For Au5HCl4 (I4/mmm), the lattice parameter c should come to 4.045 Å, within 0.007 Å. Calculations with r2SCAN+D3(BJ) in the unnamed plane-wave code determine the pressure needed. Calculations are available only at the following settings: 0, 1.5, 3 and 4.5 GPa.

Starting at 0 GPa, the run gives 3.990 Å. Starting at an extreme setting gave a value below the target. The remaining candidates therefore all lie on one side, and 1.5 GPa is tried next. The result is 4.047 Å.

That falls within the tolerance, which ends the search. It took two runs in total. Interpolating between the runs puts the exact value of 4.045 Å at about 1.45 GPa.